The aim is to find, among 11 crystals that contain oxygen, one with a mean nearest-neighbour distance of 2.21 Å within 0.01 Å. Candidates are calculated one by one using PET-OMat-S in UPET.

The mean atomic mass of each candidate is already known and is listed below.

| candidate | mean atomic mass (u) |
|---|---|
| CeTeO (P3m1) | 95 |
| Sr3VMnO8 (R3m) | 38 |
| CaLi2GeO4 (I-42m) | 24 |
| LaTi2BiO6 (P4/mmm) | 54 |
| TaRuO4 (Cmmm) | 58 |
| Ba3MoO6 (C2/m) | 60 |
| BaIrO3 (cubic perovskite) | 76 |
| Ba2TiPbO6 (P4/mmm) | 63 |
| NiBiO3 (P4mm) | 63 |
| InCuC2O6 (R-3) | 30 |
| SrCaTi2O6 (Amm2) | 32 |

In earlier results for crystals that contain oxygen, crystals whose mean atomic mass is higher mostly have a mean nearest-neighbour distance that is larger as well. This trend steers the search.

The search starts with Ba3MoO6. Its mean nearest-neighbour distance comes out at 2.17 Å.

As the value falls short of the target, a crystal with a higher mean atomic mass is chosen next. This is Ba2TiPbO6, at 63 u, and the result is 2.21 Å.

As this falls within the tolerance, the search ends with this crystal after two runs.